Control of the density of SnO2 (rutile) by way of the biaxial strain in the (100) plane

This search looks for the biaxial strain in the (100) plane at which the density of SnO2 (rutile) equals 7.04 g/cm³, with a tolerance of 0.01 g/cm³. The calculations are done with rigid-ion Morse in LAMMPS. Results can be obtained at -1, 0, +1 and +2 %, but not at intermediate settings.

The search begins at 0 %, which gives 6.97 g/cm³. The current result is too low, and stretching a crystal usually lowers its density. This points to -1 % as the next setting. The run there gives 7.04 g/cm³. With the target at 7.04 g/cm³, the result falls within the tolerance. The search therefore stops.